We search among 9 crystals of space group P6_3/mmc for one whose maximum atomic spin moment equals 2.89 μB to within 0.20 μB. Each candidate is calculated in turn, using PBE+U in VASP.

Each candidate's volume per atom is available from earlier calculations, and the table that follows sets these values side by side.

| candidate | volume per atom (Å³) |
|---|---|
| Ba3V2NiO9 | 13.35 |
| Zn4CrGaO7 | 11.71 |
| SrEu2Ti3O9 | 12.67 |
| GdZnGe | 21.03 |
| CsEuI3 | 53.07 |
| Sr3Cr2WO9 | 12.91 |
| Gd3NiPt6C2 | 16.34 |
| Eu2ReTc3 | 19.26 |
| Eu2Zn3Ir | 20.76 |

In earlier results for crystals of space group P6_3/mmc, a larger volume per atom has mostly been accompanied by a larger maximum atomic spin moment. We use this trend to decide which of the candidates to examine.

We start with Eu2Zn3Ir, for which the calculation gives 6.75 μB. That result is too high, so a crystal with a smaller volume per atom comes next: Zn4CrGaO7, whose volume per atom is 11.71 Å³. It gives 3.04 μB. This is within the tolerance around the target of 2.89 μB, so the crystal sought has been found.